Among 14 crystals of four elements, one is sought whose maximum zone-centre phonon frequency without LO shift equals 758.0 cm⁻¹ to within 20.0 cm⁻¹. Candidates are calculated one by one with PBEsol in SIESTA. Earlier calculations provide the following volume per atom for the candidates.

| candidate | structure | volume per atom (Å³) |
|---|---|---|
| TaAlSn2O6 | P4/mmm | 12.00 |
| InCuSeS | Pmm2 | 22.68 |
| Ba2ZrHfO6 | Fm-3m | 14.55 |
| NaTlGeF6 | F-43m | 16.10 |
| LiAlPbP2 | Pmmm | 23.67 |
| CdCu2SnTe4 | I-42m | 29.67 |
| Ga2In2SbP3 | Amm2 | 25.12 |
| CaLi4CdSn2 | R-3m | 19.59 |
| NaSnIBr2 | P4/mmm | 39.86 |
| CaLi4CdSi2 | R-3m | 16.63 |
| NaBiBr2F2 | P4mm | 19.32 |
| LaAl2BiO6 | R32 | 10.81 |
| MgHgTeSe | R3m | 30.84 |
| GaIn2Sb2As | Imm2 | 30.70 |

For crystals of four elements, earlier results indicate that the maximum zone-centre phonon frequency without LO shift is mostly lower where the volume per atom is larger. This serves as a guide.

The calculation for GaIn2Sb2As, the first candidate, yields 224.5 cm⁻¹. To raise the value, a candidate with a smaller volume per atom is taken: LaAl2BiO6, at 10.81 Å³. The result is 752.6 cm⁻¹. This crystal is the one sought, and the search ends.